The task was to find, by calculation with PET-OMAD-S in UPET, the strain along [100] under uniaxial stress at which NbWO4 (Cmmm) has a volume per atom of 11.322 Å³ within 0.010 Å³. Keep in mind that we can run it at -1.5, -0.75, 0, +0.75 and +1.5 %, and at no other setting.

The first setting tried was -0.75 %, and it gave 11.268 Å³. The value so far is too low. Since stretching a crystal usually gives it more volume, the next setting belongs on the side that corrects this, so I tried +0.75 %, which gives 11.378 Å³. A straight line through the last two runs reaches the target at about -0.01 %. The nearest setting available is 0 %, which gave 11.319 Å³. This result is close enough to 11.322 Å³, so no further runs are needed. The search took three runs in total.